### Debye temperature among crystals of space group Cm that contain sulfur

The target is a Debye temperature of 293 K, within 5 K, among 10 crystals of space group Cm that contain sulfur. Each candidate is calculated in turn with PET-OMat-S, using UPET.

From earlier calculations, the mean nearest-neighbour distance of every candidate is already known:

| candidate | mean nearest-neighbour distance (Å) |
|---|---|
| Zn3Ga3Sb2AsS3 | 2.4426 |
| SnPb5Se3S3 | 2.9660 |
| ZnBeTeS | 2.2776 |
| ZnCdHg4S6 | 2.4910 |
| MgZnCd6Se5S3 | 2.5533 |
| Mg5HgTe5S | 2.7127 |
| MnZnS2 | 2.3734 |
| TiSnSe2S2 | 2.4983 |
| Cd6Te3SeS2 | 2.6721 |
| NaGaHg2Se3S | 2.4916 |

For crystals of space group Cm that contain sulfur, earlier results show that the Debye temperature is mostly lower where the mean nearest-neighbour distance is larger. This rule guides which candidate comes next.

A first calculation, for ZnCdHg4S6, yields 195 K. With the result too low, MnZnS2 is chosen for its smaller mean nearest-neighbour distance of 2.3734 Å. It returns 307 K. The last two points, taken on a straight line, suggest a mean nearest-neighbour distance of about 2.3881 Å. The best remaining match is Zn3Ga3Sb2AsS3, with 2.4426 Å, and its result is 295 K. This is the crystal the search was looking for, found after three runs.